Searching crystals that contain tungsten for a wanted maximum zone-centre phonon frequency without LO shift

Here is the question. Which of these 10 crystals that contain tungsten has a maximum zone-centre phonon frequency without LO shift of 484 cm⁻¹, within 10 cm⁻¹? We calculate the maximum zone-centre phonon frequency without LO shift one candidate at a time, with MACE-MPA-0 in MACE 0.3.16.

Here is the volume per atom of each candidate. We know these from earlier calculations.

```
candidate,volume per atom (Å³)
Ta2WN3 (P-62m),10.970
TaWC2 (P4/mmm),10.800
Al10WMo (P312),15.142
HfAg2WS6 (R3),20.111
WMo2Si6 (C222),13.438
W3Mo2Si10 (Fmmm),13.529
TiAl2W (Pmmm),15.497
WSn2 (P6_222),19.317
AgIrW2 (Pmm2),15.592
WSiGe (C2/m),14.347
```

We can lean on earlier results for crystals that contain tungsten. In those, the maximum zone-centre phonon frequency without LO shift is mostly lower where the volume per atom is larger. So we pick candidates with that in mind.

The search begins with WSiGe. Its maximum zone-centre phonon frequency without LO shift is 366 cm⁻¹. Below target. We go to Ta2WN3, with its smaller volume per atom of 10.970 Å³, and get 490 cm⁻¹. This meets 484 cm⁻¹ within the tolerance. So the search has found its crystal.